Question: which of 10 crystals that contain antimony has a volume per atom of 23.89 Å³, within 0.50 Å³? The volume per atom is calculated for one candidate at a time with r2SCAN in VASP. Known in advance for all candidates: the mean atomic mass.

\begin{tabular}{lrr}
\hline
candidate & structure & mean atomic mass (u) \\
\hline
Al4Sb3P & Cmmm & 63.02 \\
Ga8Sb2As3P3 & Pm & 69.94 \\
In4Sb3As & P-43m & 112.44 \\
Ba2Ca2BiSbS & I4mm & 102.52 \\
AlIn4Sb5 & I-4m2 & 109.51 \\
Al2In4B2SbAs7 & Amm2 & 73.82 \\
AlSb & Pmmn & 74.37 \\
InBiSb & P6\_3/mmc & 148.52 \\
Mg14ZnSb & P-6m2 & 32.96 \\
AlGa3Sb4 & Pmm2 & 90.40 \\
\hline
\end{tabular}

The choice of candidate relies on earlier results for crystals that contain antimony, in which a higher mean atomic mass mostly came with a larger volume per atom.

Run 1: Ga8Sb2As3P3. Result 23.20 Å³.

A higher mean atomic mass should raise the result. Candidate Al2In4B2SbAs7 (73.82 u) gives 23.58 Å³.

This crystal meets the target within tolerance, found after two runs. End of search.